Here we search for the strain along [0001] under uniaxial stress that gives GaAgO2 (R-3m) a band gap of 2.557 eV, within 0.010 eV, using DSH in VASP. The crystal structures were relaxed beforehand with another method, HSE06. Only the settings -0.8, 0, +0.8 and +1.6 % are available for runs.

The search begins at +0.8 %, which gives 2.431 eV.

That is too low, and one run does not show which way to go, so we try −0.8 %. It gives 2.556 eV. That is close enough to the target of 2.557 eV, and we are done after two runs.